A target effective electron mass among crystals of four elements

The task: find one of 10 crystals of four elements whose effective electron mass is 1.60 mₑ, within 0.02 mₑ. We calculate candidates one by one with PBEsol in VASP 6.6.1.

Earlier work gives us the band gap for all candidates. The table collects them.

```
candidate    structure  band gap (eV)
MgCd4HgSe6          Cm          0.493
SrCaOsH6         F-43m          2.494
Ge3SnSe2S6          P1          1.817
ZrSiGe2O8           C2          4.422
ScTaSn2O6         Amm2          2.208
Zr2HfSiO8           Pm          2.746
Lu2TaAsO8           Cm          2.779
Ga4InBN6            Cm          1.400
Zn10Te3SeS6         P1          1.491
Cs6CuAuO2        P-6m2          1.488
```

Among crystals of four elements, a larger band gap mostly goes with a larger effective electron mass, as earlier results show. This guides our next pick.

The search begins with Ga4InBN6, at an effective electron mass of 0.19 mₑ. We need a higher value, so we move to a larger band gap. Lu2TaAsO8 has 2.779 eV and gives 1.60 mₑ. This is the crystal we are looking for, so the search ends.